# Strain along [11-20] under uniaxial stress needed for a given volume per atom in NbS (NiAs type)

The question here is at which strain along [11-20] under uniaxial stress the volume per atom of NbS (NiAs type) reaches 15.531 Å³, within 0.006 Å³. It is answered with r2SCAN calculations in the unnamed plane-wave code. Calculations for this entry are available only at -2.25, -1.5, -0.75 and 0 %.

The search begins at 0 %, where the result is 15.608 Å³. The value so far is too high, and since stretching a crystal usually gives it more volume, the next setting to try is -0.75 %, which gives 15.567 Å³. Taking a straight line through the previous two runs, the target falls at about -1.41 %, and the closest setting that can be used, -1.5 %, produces 15.528 Å³. The result lies within the allowed deviation from the target, so the search ends after three runs.